# Finding the biaxial strain in the (001) plane that gives SiO2 (rutile) a set strain normal to the plane

LAMMPS calculations with BKS guide the search. The target is a strain normal to the plane of 1.320 % for SiO2 (rutile), within 0.100 %. We vary the biaxial strain in the (001) plane. Our data set gives results at -2, -1, +1 and +2 % only.

We begin with −1 %. This gives 0.596 %.

Here a crystal that is stretched in a plane usually gets thinner across it. Our result is too low, so −2 % is the sensible next step. It yields 1.258 %.

This meets the target of 1.320 %. The search ends.